Selecting from crystals that contain cobalt by their densities

Among 13 crystals that contain cobalt, we look for one whose density comes to 8.983 g/cm³, allowing 0.200 g/cm³. The density is obtained with PBEsol in the unnamed code, candidate by candidate.

The table below lists the mean atomic mass of each candidate, which is already known.

| candidate | structure | mean atomic mass (u) |
|---|---|---|
| Y3Hf3CoHg2 | Amm2 | 140.3 |
| Co3NiRuSi10 | Cm | 41.2 |
| Co2NiPdGe4 | Pm | 71.7 |
| MnFe3CoNi3 | Amm2 | 57.2 |
| Fe2Co3Ge | P-3m1 | 60.2 |
| Co2Ni2Ag | R-3m | 68.6 |
| MnFeCo2 | Pmmm | 57.2 |
| Co3Ru4 | R-3m | 83.0 |
| CoCu | WC type | 61.2 |
| CoPtSi2 | Pmc2_1 | 77.5 |
| Co5RhMo2 | Amm2 | 73.7 |
| Cd3CoO4 | Pm | 57.5 |
| Ti2Co | I4/mmm | 51.6 |

Within crystals that contain cobalt, earlier results show the density mostly rising as the mean atomic mass does, so that a higher mean atomic mass points to a higher density. This guides the selection.

1. Calculated first, MnFe3CoNi3 has a density of 8.499 g/cm³.
2. Being too low, the value points to a higher mean atomic mass. Accordingly, CoCu (61.2 u) is calculated next, giving 9.332 g/cm³.
3. Since the value exceeds the target, the search moves to Cd3CoO4, whose mean atomic mass of 57.5 u is lower. Its result is 6.489 g/cm³.
4. The result lies below the target. The next candidate therefore has a higher mean atomic mass, namely Fe2Co3Ge at 60.2 u, and gives 8.950 g/cm³.

This crystal is the one sought, and the search ends after four runs.